Target: a width of the top valence band of 0.79 eV for SiSe2 (Ibam), within 0.01 eV. The setting varied is pressure, and each run is carried out with PBEsol in the unnamed code. The permitted settings are fixed at 0, 0.3, 1.5, 3, 5, 7.5, 10 and 15 GPa, and no other values can be requested.

Starting at 5 GPa gives a value of 1.02 eV.

Too high. A single run cannot indicate the direction of change, so we try 0.3 GPa next, which gives 0.79 eV. This meets the target of 0.79 eV within the tolerance, which concludes the search.